The task is to find, among 12 crystals that contain cobalt, a crystal whose maximum zone-centre phonon frequency without LO shift lies within 20 cm⁻¹ of 1530 cm⁻¹. Candidates are calculated one after the other with PET-OMat-S in UPET 0.3.1. The table below gives the known mean atomic mass of each candidate.

```
candidate	mean atomic mass (u)
MnCoNi2B2 (Fmm2)	42.1
Al2CoNi (Pmma)	42.9
CoAu3Sn4 (P2/m)	140.6
CoNiSiGe (Pmn2_1)	54.6
CoCu (Cmme)	61.2
Al3CoNi (R3m)	39.7
Y2CoAg (P4/mmm)	86.2
Fe3CoAg4Pt4 (Pmm2)	119.9
Nb3CoNi4Si4 (Pm)	57.1
Fe2CoPd (I4/mmm)	69.3
ZrCo2SnH6 (Amm2)	33.4
V4Co4N (Imm2)	50.4
```

Since earlier results for crystals that contain cobalt show that those with a higher mean atomic mass mostly have a lower maximum zone-centre phonon frequency without LO shift, the mean atomic mass of each candidate offered a guide to where its maximum zone-centre phonon frequency without LO shift would lie. Starting with CoNiSiGe, the calculation gives 398 cm⁻¹. With the value too low, a candidate with a lower mean atomic mass follows. ZrCo2SnH6, whose mean atomic mass is 33.4 u, gives 1532 cm⁻¹. This crystal is the one that was looked for, and the search ends after two runs.